For TiO2 (I4_1/amd), I want the biaxial strain in the (001) plane that puts the minimum direct gap at 2.28 eV, within 0.02 eV. The runs use PBE in the unnamed code. The available settings are -3, -1.5, 0, +1.5 and +3 %, and I have no runs between them.

The first run, at 0 %, gives 2.43 eV. That is too high, and from one run I cannot tell which way to go, so I make a second run at −3 %. It gives 2.68 eV.

Drawing a straight line through the last two results, I expect the target at about +1.8 %. At +1.5 %, the nearest setting, I get 2.35 eV. The last two runs, joined by a straight line, point to about +2.5 %. I take +3 % as the nearest setting and obtain 2.29 eV. It meets the target of 2.28 eV within the tolerance, so I made no further runs.